For LiBe2SiGe (P4/nmm), the task is to tune the biaxial strain in the (001) plane until the volume per atom is 14.059 Å³, within 0.020 Å³. Each setting is calculated with PBE in VASP 6.6.1. We can run the calculation at -1.5, -1, -0.5 and 0 %, but not at settings between these values.

The first run, at 0 %, gives 14.188 Å³.

Our current value was too high. Physics helps here: stretching a crystal usually gives it more volume. That fixes the side of the next setting, -0.5 %, and the run there gave 14.069 Å³.

The value is within the tolerance, and we stopped the search at this point, after two runs in total.